In this example we search 10 crystals of space group P-4m2 that contain copper for a shear modulus of 35.41 GPa, allowing 2.00 GPa, and we calculate the shear modulus of one candidate at a time with MACE-MPA-0 in MACE.

Before starting, we list the volume per atom of each candidate, which is known from earlier calculations.

```
candidate   volume per atom (Å³)
Fe3Co2Cu7                  11.94
TlCuTe2                    32.50
RbScCuN2                   19.32
Cu2SO                      13.95
TlCuO2                     14.73
Li4Cu2GeSb                 14.59
TlCuSe2                    26.65
Mg3Cu8Pd                   14.15
Co3Cu3Sb2                  13.54
TlCuS2                     22.93
```

Among crystals of space group P-4m2 that contain copper, a larger volume per atom has mostly gone together with a lower shear modulus in earlier results. We use this trend to decide which candidate to try next.

The search opens with TlCuO2, whose calculated shear modulus is 18.50 GPa.

To raise the result, a candidate with a smaller volume per atom is selected: Fe3Co2Cu7 (11.94 Å³), giving 60.42 GPa.

The straight line through the two most recent results reaches the target at a volume per atom of about 13.60 Å³. Choosing the nearest remaining crystal, Co3Cu3Sb2 with 13.54 Å³, we find 52.08 GPa.

If we draw a straight line through the last two results, the target falls at a volume per atom of roughly 16.74 Å³. The closest remaining candidate is Li4Cu2GeSb, at 14.59 Å³, which yields 38.81 GPa.

At this point the search can go no further. The rule we have followed, together with what the calculations have shown, puts the volume per atom of the wanted crystal somewhere between 14.59 Å³ and 14.73 Å³, yet none of the remaining candidates lies there. Of everything computed in the four runs, the value for Li4Cu2GeSb came closest, at 38.81 GPa.